Search for ZrHf2Se3S3 (single layer): at what strain along a shortest lattice vector under uniaxial stress is the ionisation energy equal to 5.75 eV, within 0.01 eV? Each run is a PBEsol calculation in VASP. Runs are available only at 0, +0.5, +1 and +2 %.

The first run is at +0.5 %. It gives 5.79 eV.

Too high. A second run at 0 % shows which way to go. It gives 5.75 eV.

That is close enough to 5.75 eV. Search done after two runs.